The task is to pick from 11 crystals of space group R3c the one whose maximum atomic spin moment is 1.98 μB, to within 0.10 μB. Each candidate in turn is calculated with PBEsol, using the unnamed plane-wave code. We already know the volumes per atom from earlier calculations. They are:

```
candidate  volume per atom (Å³)
ScCrO3                    10.28
TiVO3                      9.83
CrBiO3                    11.56
VCrO3                      9.34
GdGaO3                    11.22
TiCrO3                     9.68
MnSnO3                    11.69
VMnO3                      8.89
TiAlO3                     9.46
CrSbO3                    11.74
VFeO3                      9.65
```

Earlier results for crystals of space group R3c link the two properties: a larger volume per atom usually means a larger maximum atomic spin moment. We use this to choose.

CrBiO3 is tried first. Its maximum atomic spin moment is 2.36 μB.

This lies above the target. We move to a smaller volume per atom and pick GdGaO3 (11.22 Å³). It gives 6.86 μB.

GdGaO3 breaks the rule, since its result moved away from the target. The volume per atom alone does not decide. We continue. Since the value is too high, the next candidate has a smaller volume per atom. That is VMnO3, with 8.89 Å³. Its result is 1.15 μB.

A straight line through the last two results puts the target at a volume per atom of about 9.23 Å³. The closest remaining candidate is VCrO3, at 9.34 Å³. It gives 1.94 μB.

So this crystal is the one. The search took four runs.